## Finding the share of Ge replaced by Si that gives TiVGe2 (Pmm2) the wanted volume per atom

At which share of Ge replaced by Si does the volume per atom of TiVGe2 (Pmm2) reach 14.29 Å³, within 0.07 Å³? I ran PBE calculations in CP2K to find out. The runs are limited to the following settings: 0, 25, 50, 75 and 100 %.

At 0 % the result is 15.54 Å³. First run: an extreme setting, and the value is too high. There is nothing further out in that direction, so the search moves the other way. 50 % gives 14.84 Å³. A linear estimate gives about 89 %. The closest available setting is 100 %, with 14.09 Å³. The last two runs, joined by a straight line, hit the target at roughly 87 %. 75 % is the nearest setting I can use, and it gives 14.46 Å³. Neither 75 % nor 100 % gets within the tolerance, although the target of 14.29 Å³ lies between their results and the two settings are neighbours. Closest result: 14.46 Å³, from 75 %. By linear interpolation the target corresponds to about 86 %.